Worked example: choosing from crystals of space group I4/mmm that contain oxygen by formation energy

The task is to find, among 12 crystals of space group I4/mmm that contain oxygen, a crystal whose formation energy is -0.67 eV/atom within 0.08 eV/atom. Each candidate is calculated in turn with LDA, using CP2K. The table lists the candidates together with their mean atomic masses, which are already known.

```
candidate,mean atomic mass (u)
Zn2Cd3O5,54.8
Cd2SiO4,45.3
CsAgO,85.6
Sc2SeO2,40.2
Zn2Sn3O5,56.7
Sn5S4O,73.8
KAgO,54.3
Cs2HgO2,99.7
Bi2SeO2,105.8
Mg2SiO4,20.1
Bi2SO2,96.4
Pb5S4O,118.0
```

Earlier results for crystals of space group I4/mmm that contain oxygen show that those with a higher mean atomic mass mostly have a higher formation energy. We use this to guide the choice.

1. Take Bi2SO2 first. Its calculated formation energy is -1.01 eV/atom.
2. The result is below the target. The next candidate should have a higher mean atomic mass, and Bi2SeO2, at 105.8 u, gives -0.98 eV/atom.
3. To bring the value up, we move to Pb5S4O, whose mean atomic mass of 118.0 u is higher. Its result is -0.63 eV/atom.

This crystal is therefore the one we wanted, found after three runs.